The question is which of 12 crystals that contain sulfur has a minimum direct gap of 3.1 eV, to within 0.1 eV. The minimum direct gap is calculated for one candidate at a time with PBE in GPAW 26.7.0. The crystal structures had been relaxed beforehand with PBEsol. The mean atomic mass is available for all the candidates, as follows.

```
candidate    structure  mean atomic mass (u)
HgPb5Te5S           Cm                158.89
Pb6SeS5           C2/m                123.54
Sr2SO           P4/mmm                 55.82
MgHgS2           P-4m2                 72.25
Cd5HgTe5S           Cm                119.39
Nb2ZnCdS7           C2                 53.46
Na2PS3            C2/m                 28.86
Cd3HgTe3S         Pmm2                119.08
Mg3CdHgSe4S         Pm                 73.39
CsY2CuS4          Cmcm                 62.81
TaCuS3            Pnma                 68.14
Zn3HgS4           P3m1                 65.62
```

Earlier results for crystals that contain sulfur show that those with a higher mean atomic mass mostly have a smaller minimum direct gap, which guides the choice here.

1. The first candidate is Nb2ZnCdS7, and its minimum direct gap comes out as 0.7 eV.
2. Since that is too low, Na2PS3 is run next for its lower mean atomic mass (28.86 u). It gives 3.0 eV.

This crystal is the one sought, and the search ends.